We search 12 crystals that contain bismuth for a band gap of 1.843 eV within 0.070 eV, running LDA (VWN) in FLEUR MaX-R8.1 on one candidate after another. Before these runs, r2SCAN relaxes each crystal structure.

The mean atomic mass is known beforehand for each candidate:

\begin{tabular}{lr}
\hline
candidate & mean atomic mass (u) \\
\hline
BaRh2Bi2 (I4/mmm) & 152.2 \\
Rh2Bi (antifluorite) & 138.3 \\
InTl2Bi3 (P4/mmm) & 191.8 \\
MgSn2Bi2 (R-3m) & 135.9 \\
NaLiBi2O6 (R32) & 54.4 \\
LaSc2BiO6 (P4/mmm) & 53.4 \\
NaBiO3 (R-3c) & 56.0 \\
CaMg2Bi2 (P-3m1) & 101.3 \\
InNiBi (half-Heusler) & 127.5 \\
Cs2AgBiCl6 (Fm-3m) & 79.5 \\
LiBiO3 (R-3c) & 52.8 \\
BiSbO3 (R-3) & 75.7 \\
\hline
\end{tabular}

For crystals that contain bismuth, earlier results link a higher mean atomic mass to a smaller band gap in most cases, and the search follows this trend.

We start with CaMg2Bi2, which gives 0.438 eV.

Too low. The next choice is LaSc2BiO6, with a lower mean atomic mass of 53.4 u, and it returns 1.829 eV.

This crystal meets the target of 1.843 eV, so the search ends after two runs.